The aim is to identify, among 13 crystals that contain molybdenum, a crystal with a longitudinal speed of sound within 0.1 km/s of 9.0 km/s. The longitudinal speed of sound is obtained with PBEsol in Quantum ESPRESSO for a single candidate at a time. As a guide, the table below gives the mean atomic mass, which is known for every candidate:

```
candidate	mean atomic mass (u)
VMo3 (Fm-3m)	84.7
MoSb (WC type)	108.9
Ru3Mo (Cu3Au type)	99.8
TiNbMo2 (Heusler)	83.2
TiMoN2 (P-6m2)	43.0
NbWMo2 (Cmmm)	117.2
BaMo2PbO8 (I-4)	55.4
RuMoN2 (P-3m1)	56.3
Mo3P2C (R32)	60.3
MoP (NiAs type)	63.5
NbMo3 (Fm-3m)	95.2
IrMo (Pmma)	144.1
VMo2N3 (R32)	47.5
```

Among crystals that contain molybdenum, a higher mean atomic mass has generally gone together with a lower longitudinal speed of sound in earlier results, and the search makes use of this.

1. NbMo3 is calculated first and gives 6.4 km/s.
2. Being too low, this result points to a crystal with a lower mean atomic mass. The choice falls on TiMoN2 (43.0 u), which yields 9.3 km/s.
3. According to a linear estimate, a mean atomic mass of approximately 48.4 u should meet the target. The nearest of the remaining crystals is VMo2N3, whose mean atomic mass is 47.5 u, and the calculation gives 9.0 km/s.

The calculation for VMo2N3 gives 9.0 km/s, which satisfies the target of 9.0 km/s. In all, three runs were made.